Task: find the strain along [001] under uniaxial stress that brings the minimum direct gap of Ba3ZrTi2O9 (Pmm2) to 2.41 eV (tolerance 0.01 eV). Method: PBEsol, program: VASP. Runs can be carried out at -2, -1, 0, +1 and +2 % and at no other setting.

At 0 %, the first run yields 2.49 eV. Too high. To find the direction, a second run follows at −1 %, with the result 2.45 eV. A line through the last two points meets the target at about −2.0 %. The run at −2 %, the nearest setting, yields 2.41 eV. This meets the target 2.41 eV within the tolerance. The search ends, having taken three runs.